## Screening films with (10-10) faces for a chosen electron affinity

The search covers 9 films with (10-10) faces, looking for an electron affinity of 2.82 eV within 0.07 eV. I calculated the electron affinity for one candidate at a time, with r2SCAN+D3(BJ) in the unnamed code.

Earlier calculations give the mean nearest-neighbour distance for every candidate, listed here:

| candidate | crystal structure | film | mean nearest-neighbour distance (Å) |
|---|---|---|---|
| Li2SnF6(10-10) | P-31m | 8.7 Å | 1.93 |
| SiO2(10-10) | – | 7 Å, O at the surface | 1.56 |
| In6SbAs2P3(10-10) | P31m | 13.0 Å | 2.57 |
| CdCN2(10-10) | R-3m | 6.1 Å | 1.45 |
| Si5Se2O8(10-10) | – | 7 Å, Se at the surface | 1.73 |
| ScInN2(10-10) | R-3m | 3.8 Å | 2.13 |
| Si5S2O8(10-10) | – | 7 Å, S at the surface | 1.68 |
| AlCuO2(10-10) | P6_3/mmc | 7.4 Å | 1.84 |
| Mg2SnS3(10-10) | P-3m1 | 6.6 Å | 2.43 |

Among films with (10-10) faces, a larger mean nearest-neighbour distance has mostly gone with a smaller electron affinity in earlier results. I used that to guide the choice. For the first run I took AlCuO2(10-10), and the result is 3.08 eV. The result is above the target. I therefore moved to a crystal with a larger mean nearest-neighbour distance, namely Li2SnF6(10-10) (1.93 Å), which gives 2.80 eV. This crystal is the answer, since its result is within the tolerance of the target.